### Finding the pressure at which SrS (rock salt) reaches a given volume per atom

At which pressure does the volume per atom of SrS (rock salt) come to 24.26 Å³, to within 0.10 Å³? We answer this question with PBEsol calculations in VASP. The admissible settings for a run are 0, 2, 4, 6 and 8 GPa. No other values can be treated.

A first calculation at 4 GPa gives a value of 25.00 Å³.

As the value found so far is too high and pressure lowers the volume per atom, the search continues with 6 GPa. The result at this setting is 24.33 Å³. This agrees with the target within the tolerance, and the search concludes.